# Screening crystals that contain platinum for a target mean nearest-neighbour distance

Among 9 crystals that contain platinum, the search looks for one whose mean nearest-neighbour distance comes to 2.8859 Å, give or take 0.0100 Å, calculating candidates one by one with optB88-vdW in CP2K 2026.2.

The table below lists the mean atomic mass of each candidate, which is already known.

| candidate | structure | mean atomic mass (u) |
|---|---|---|
| Pt2Rh | I4/mmm | 164.36 |
| ZrPtS4 | P3m1 | 69.09 |
| TaPtSe4 | P2/m | 115.32 |
| InHgPt | R3m | 170.16 |
| Co2Pt2Si3Ge | Pm | 83.11 |
| LuPt3 | Cu3Au type | 190.05 |
| In3Pt2Sn | R3m | 142.22 |
| PdPtSi2 | P2_1/m | 89.42 |
| HfPt2TeSe5 | Cm | 121.23 |

For crystals that contain platinum, previous calculations show that those with a higher mean atomic mass usually also have a larger mean nearest-neighbour distance, and the search makes use of this trend.

For Pt2Rh, the first crystal tried, the result is 2.7633 Å. The result falls short, which calls for a crystal with a higher mean atomic mass. The choice falls on LuPt3, at 190.05 u, and the calculation gives 2.8863 Å. With that, the target of 2.8859 Å is met within the tolerance, and the search has found its crystal after two runs.